We want the biaxial strain in the (0001) plane at which the mean nearest-neighbour distance of WMoSeS3 (P3m1) comes to 2.4435 Å, give or take 0.0020 Å, and we are finding it with MACE-MPA-0+D3(BJ) in MACE 0.3.16. Only -3, -1.5, 0, +1.5 and +3 % are open to us as settings for the runs.

At 0 %, the starting point, the result is 2.4297 Å. Our current value is too low, and stretching a crystal usually moves its atoms apart. That tells us which side to search, so the next setting was +3 %, giving 2.4503 Å. The linear estimate from the two most recent runs is about +2.0 %, so we went to the nearest available setting, +1.5 %. That gives 2.4397 Å. We have run out of settings to try. +1.5 % and +3 % sit next to each other and their results straddle 2.4435 Å, but neither is close enough. The better of the two is +1.5 %, giving 2.4397 Å. A linear estimate places the target near +2.0 %.